Here we search among 10 crystals of three elements for a crystal with a mean nearest-neighbour distance of 2.35 Å, give or take 0.03 Å. Each candidate is calculated separately with PBE in VASP 6.6.1. Before calculating anything, we collect the known mean atomic mass of every candidate in a table.

```
candidate     structure  mean atomic mass (u)
TiNbCu2            Pmm2                  67.0
HfNb2O6            C222                  51.1
LiCdAs     half-Heusler                  64.8
CoNiMo4            R-3m                  83.6
ZnPt5As          P4/mmm                 159.4
Hf2Mo5N7           C2/m                  66.8
Li3CuF6          Pna2_1                  19.8
Al4Co3Pt         P4/mmm                  60.0
Sc7AlN8            R-3m                  28.4
AlGa2N3          P6_3mc                  34.7
```

A helpful pattern comes from earlier results for crystals of three elements: when the mean atomic mass is higher, the mean nearest-neighbour distance is mostly larger too. We use this to decide where to look. A first calculation for HfNb2O6 gives 1.91 Å. This is too low, so we next try a crystal with a higher mean atomic mass: CoNiMo4, whose mean atomic mass is 83.6 u. It gives 2.35 Å. Since this result falls within the tolerance, we have found the crystal that matches 2.35 Å, after two runs.